**BiSbTeSe2 (single layer): maximum zone-centre phonon frequency without LO shift against biaxial strain in its plane**

Problem: find the biaxial strain in its plane for which the maximum zone-centre phonon frequency without LO shift of BiSbTeSe2 (single layer) equals 185.2 cm⁻¹ within a tolerance of 0.6 cm⁻¹. Calculations use PBEsol in VASP. Consider only 0, +0.75, +1.5 and +2.25 %, since runs at any other setting are not possible here.

Start with 0 %. The result is 188.8 cm⁻¹. At the outermost setting the value is too high. The remaining candidates all lie on one side, and the next is +0.75 %. This run gives 185.0 cm⁻¹.

This lies within the tolerance, and the search ends. An interpolation between the calculated points places an exact 185.2 cm⁻¹ at roughly +0.711 %.